The question is which biaxial strain in the (001) plane brings the band gap of In4SeS3 (P1) to 0.934 eV, within 0.010 eV. Calculations with PBEsol+D3 in GPAW answer it. These calculations start from structures relaxed with r2SCAN+D3(BJ). Runs are possible only at -1.5, -0.75, 0, +0.75 and +1.5 %.

Starting at -0.75 % yields 1.025 eV. Too high. A probe at +0.75 % is needed to find the direction. It yields 1.185 eV. A straight line through the last two results points to roughly -1.60 %. The next run uses -1.5 %, the nearest setting. It yields 0.936 eV. This is within the tolerance. The search ends.

Below is the full list of runs, from first to last.

```
strain (%)  band gap (eV)
-0.75               1.025
0.75                1.185
-1.5                0.936
```